At what biaxial strain in the (11-20) plane does BaTiO3 (R3m) have a volume per atom of 13.35 Å³, within 0.03 Å³? PBEsol runs in CP2K are used to find out. Runs are possible only at -1.6, -0.8, 0, +0.8 and +1.6 %.

A first calculation at -1.6 % returns 12.70 Å³.

So far the result is too low, and stretching a crystal usually gives it more volume. That points to 0 %, which gives 13.03 Å³.

A straight line through the last two runs reaches the target near +1.55 %. The nearest available setting is +1.6 %, which gives 13.37 Å³.

Close enough to 13.35 Å³. The search stops after three runs.